This section follows a search for the pressure at which the density of Cu2AgSb (F-43m) equals 9.502 g/cm³ within 0.020 g/cm³, using SCAN in GPAW. We cannot choose the setting freely, because runs are possible only at 0, 2, 4 and 6 GPa.

The first run, at 0 GPa, gives 9.036 g/cm³.

As pressure raises the density, and the present value is too low, the search moves towards 4 GPa. With this setting we obtain 9.363 g/cm³.

Drawing a straight line through the last two results, we expect the target near 5.7 GPa. We run the closest available setting, 6 GPa, and obtain 9.511 g/cm³.

The result therefore meets the target of 9.502 g/cm³ within the tolerance, and we end the search.